**Finding the thickness of a hydrogen-capped film with (110) faces that gives SiGe (zinc blende) a chosen band gap**

We want to find the thickness of a hydrogen-capped film with (110) faces at which SiGe (zinc blende) has a band gap of 1.54 eV, give or take 0.03 eV. To do so, we run calculations with LDA in GPAW 26.7.0. Before these calculations, each structure was relaxed with another method, PBEsol. It helps to keep in mind that the calculations cover just 5.9, 7.9, 9.8 and 11.8 Å, and nothing beyond these settings.

The first run, at 7.9 Å, gives 1.25 eV. This falls short of the target. One result alone cannot tell us the direction to go, so we try 11.8 Å next and get 1.00 eV. The last step went the wrong way, so the next run is at 5.9 Å, on the other side. It gives 1.54 eV. The target of 1.54 eV has now been reached closely enough, and the search finishes after three runs.